At which share of Cl replaced by Br does the lattice parameter a of TiCdCl6 (single layer) come to 6.45 Å, within 0.01 Å? Calculations with PBEsol, run in Quantum ESPRESSO, are used to answer this. Runs can be performed at the following settings only: 0, 16.7, 83.3 and 100 %.

At 83.3 %, the first result is 6.66 Å. This lies above the target. For a second point, the run at 0 % gives 6.43 Å. A run at 16.7 % follows, between 0 % and 83.3 %, whose results enclose the target. It gives 6.45 Å. This is close enough to the target. The search was completed in three runs.

All runs described above are listed below in the order in which they were made.

| share replaced (%) | a (Å) |
|---|---|
| 83.3 | 6.66 |
| 0 | 6.43 |
| 16.7 | 6.45 |